## Setting the shortest interatomic distance of AlN (P4_2/mnm) by varying the pressure

The task is to find the pressure at which AlN (P4_2/mnm) has a shortest interatomic distance of 1.858 Å, to within 0.001 Å. Each run uses PBE in the unnamed code. Runs can only be done at -2, -1, 0, 0.3, 0.7, 1.5, 3, 5, 7.5 and 10 GPa. Nothing in between is available.

The first run, at -2 GPa, gives 1.885 Å. The value so far is too high. Since pressure usually brings the atoms closer together, the next run moves to 0.3 GPa, which gives 1.877 Å. A straight line through the two latest runs crosses the target at about 5.76 GPa. The run at 5 GPa, nearest to this, gives 1.861 Å. The value moved toward the target without reaching it. Going further, to 7.5 GPa, gives 1.854 Å. Settings 5 GPa and 7.5 GPa are neighbours, and their results enclose 1.858 Å. Both miss the tolerance. The best available choice is 5 GPa, giving 1.861 Å, while a straight line between the two results crosses the target at about 6.07 GPa.